## Solving for share of Ge replaced by Si: the formation energy of Ge2AsP (single layer)

For Ge2AsP (single layer), we search for the share of Ge replaced by Si at which the formation energy equals -0.08 eV/atom within 0.01 eV/atom. All runs use PBE in GPAW 26.7.0. Runs are possible at 0, 33.3, 66.7, 83.3 and 100 %, and at no other setting.

The search begins at 83.3 %, which gives -0.10 eV/atom. That is too low, and one run does not show which way to go, so we try 66.7 %. It gives -0.08 eV/atom. We accept this result, since it falls within the tolerance around the target -0.08 eV/atom. The search ends after two runs.